# The volume per atom of Zn3CdTe2S2 (Cmm2) as a function of strain along [001] under uniaxial stress

The aim is to find the strain along [001] under uniaxial stress that brings the volume per atom of Zn3CdTe2S2 (Cmm2) to 25.405 Å³, within 0.006 Å³. Each run is a Stillinger-Weber calculation in LAMMPS 22 Jul 2025. For reference, the available settings are 0, +0.5, +1 and +1.5 %, and no others.

A first run is made at 0 %. The result is 25.320 Å³.

A value that is too low calls for a change of setting, and stretching a crystal usually gives it more volume. The next choice is +1 %, with a result of 25.402 Å³. The value is now close enough to 25.405 Å³, and the search ends after two runs.